Matching a set density within crystals that contain niobium

Candidates: 12 crystals that contain niobium. Target: a density of 5.252 g/cm³, within 0.200 g/cm³. Method PBEsol, code VASP 6.6.1, one candidate per run. The table below lists the mean atomic mass already known for each candidate.

| candidate | structure | mean atomic mass (u) |
|---|---|---|
| Zr4NbN5 | R-3m | 52.8 |
| TaNb4C5 | P-6m2 | 61.3 |
| RbKNb2O6 | Amm2 | 40.6 |
| Nb2VN3 | R32 | 46.5 |
| ZrNb3C4 | Cmmm | 52.2 |
| TiNb2WO8 | Pmmm | 45.5 |
| TiNbO4 | P2_1/c | 34.1 |
| TaNbSb2O10 | Pm | 48.4 |
| Hf2TaNbWC5 | Cm | 87.5 |
| NbGe2 | P6_222 | 79.4 |
| Ta3NbAl8 | P3m1 | 71.0 |
| TaNb2PO10 | P4mm | 39.8 |

Among crystals that contain niobium, a higher mean atomic mass mostly goes with a higher density, according to earlier results. The search uses this. The first candidate is Hf2TaNbWC5, with a calculated density of 12.932 g/cm³. The value is above the target, so TiNbO4 comes next. Its mean atomic mass, 34.1 u, is lower, and its result is 5.123 g/cm³. It matches the target of 5.252 g/cm³. Search complete after two runs.